**Screening of crystals with the rock-salt structure for a specified maximum zone-centre phonon frequency without LO shift**

This memo sets out a search among 11 crystals with the rock-salt structure for a maximum zone-centre phonon frequency without LO shift of 395.64 cm⁻¹ within 10.00 cm⁻¹, calculating one candidate at a time with PET-OMat-S in UPET 0.3.1. Earlier calculations give the following values of bulk modulus for the candidates.

```
candidate  bulk modulus (GPa)
LaAs                     62.5
NiO                     177.1
BaTe                     28.0
ZrC                     217.7
TaN                     296.9
VN                      283.0
SnP                      65.8
NaCl                     23.5
CdSe                     61.8
CaO                     108.0
ScSe                     81.4
```

Among crystals with the rock-salt structure, a higher bulk modulus has generally gone with a higher maximum zone-centre phonon frequency without LO shift in earlier results, and the search is steered accordingly.

We began with NiO, which gives 327.61 cm⁻¹. Next comes VN, chosen for its higher bulk modulus of 283.0 GPa because the last result was too low, and it yields 350.21 cm⁻¹. The value falls short of the target. We therefore moved to TaN, whose bulk modulus is higher at 296.9 GPa, and obtained 392.17 cm⁻¹. That identifies the crystal sought. The search is complete after three runs.